The mean nearest-neighbour distance of AlInO3 (R3c) should reach 1.9304 Å within 0.0020 Å. The biaxial strain in the (0001) plane is varied to find the point. Method: PBE, program: Quantum ESPRESSO 7.5. The choice is limited to -2, -1, 0, +1 and +2 %. Runs at other settings are not possible.

First setting 0 %. The value comes out as 1.9502 Å.

The result is too high. From physics, stretching a crystal usually moves its atoms apart. That points to -2 % as the next setting. -2 % gives 1.9295 Å. This is within the tolerance. The search ends here.